**Mg2Zn3Hg3S8 (P3m1): finding the right biaxial strain in the (0001) plane for a target band gap**

So for Mg2Zn3Hg3S8 (P3m1), we're looking for the biaxial strain in the (0001) plane where the band gap comes out at 0.452 eV, within 0.004 eV. The runs are PBE, done in VASP 6.6.1. We can't pick any setting we like. We can run at -2, -1, 0, +1 and +2 %, and only there.

Start with 0 %. It comes out at 0.431 eV.

The value is too low. To see which way it moves, we need a second run. At +2 % it's 0.463 eV.

Draw a straight line through the last two runs. It hits the target at about +1.3 %. The nearest setting we can use is +1 %. There we get 0.454 eV.

Close enough to 0.452 eV. We can stop.